A search over crystals of the NiAs type for a target maximum zone-centre phonon frequency without LO shift

The goal is a maximum zone-centre phonon frequency without LO shift of 259.6 cm⁻¹, within 10.0 cm⁻¹. The candidates are 11 crystals of the NiAs type. We compute them one by one using PET-OMat-S in UPET.

We start from what earlier calculations give us. That is the volume per atom of every candidate, listed below.

\begin{tabular}{lr}
\hline
candidate & volume per atom (Å³) \\
\hline
NiTe & 18.413 \\
CuS & 14.694 \\
WN & 10.202 \\
CaTe & 33.193 \\
InAs & 24.117 \\
CrN & 8.217 \\
BaS & 33.854 \\
TiSn & 22.232 \\
TiBi & 24.288 \\
MoN & 10.043 \\
MoP & 14.524 \\
\hline
\end{tabular}

Earlier results give us a hint for crystals of the NiAs type. Those with a larger volume per atom mostly have a lower maximum zone-centre phonon frequency without LO shift. We let this guide the choice.

1. First up is MoP, which gives 440.1 cm⁻¹.
2. That is too high. So we want a crystal whose volume per atom is larger. We take InAs, with a volume per atom of 24.117 Å³. It gives 131.9 cm⁻¹.
3. Draw a straight line through the last two results. It puts the target at a volume per atom of about 20.142 Å³. Of the crystals left, NiTe comes nearest, at 18.413 Å³. It gives 190.6 cm⁻¹.
4. The value is below the target. Next comes a crystal with a smaller volume per atom: CuS, at 14.694 Å³. Its result is 252.2 cm⁻¹.

That result falls inside the tolerance. The search ends here with this crystal, after four runs.